**Screening of crystals that contain strontium for a target density of states near the Fermi level**

Sought: a crystal, out of 13 crystals that contain strontium, whose density of states near the Fermi level is within 0.020 states/eV per atom of 0.253 states/eV per atom. Method: optB86b-vdW. Program: VASP. One candidate per run. The crystal structures were relaxed beforehand with r2SCAN. Candidates and their known mean atomic mass:

| candidate | structure | mean atomic mass (u) |
|---|---|---|
| Sr2VO4 | I4/mmm | 41.5 |
| Sr2NbFeO6 | P4/mmm | 42.0 |
| Sr2HgPt | R3m | 142.7 |
| Sr2CdPt | R3m | 120.7 |
| BaSrTa2O6 | P4/mmm | 68.3 |
| SrTiZnNi2 | Amm2 | 63.7 |
| Sr2AgPt | R3m | 119.5 |
| Sr2ZnPt | R3m | 108.9 |
| Sr2LiPt | R3m | 94.3 |
| SrTaO3 | I4/mcm | 63.3 |
| SrRuO3 | I4/mcm | 47.3 |
| SrCu2Sb2 | P4/nmm | 91.6 |
| SrSi | Pnma | 57.9 |

Trend for crystals that contain strontium from earlier results: higher mean atomic mass, mostly higher density of states near the Fermi level. The search follows this trend.

The first candidate is Sr2HgPt. Its density of states near the Fermi level comes out as 0.578 states/eV per atom. Above target, so the next choice is SrCu2Sb2, with a lower mean atomic mass of 91.6 u. It yields 0.326 states/eV per atom. By a linear estimate, the target corresponds to a mean atomic mass of roughly 76.8 u. Of those left, BaSrTa2O6, at 68.3 u, is the closest and yields 0.246 states/eV per atom. This meets the target within the tolerance, and the search among the crystals ends here.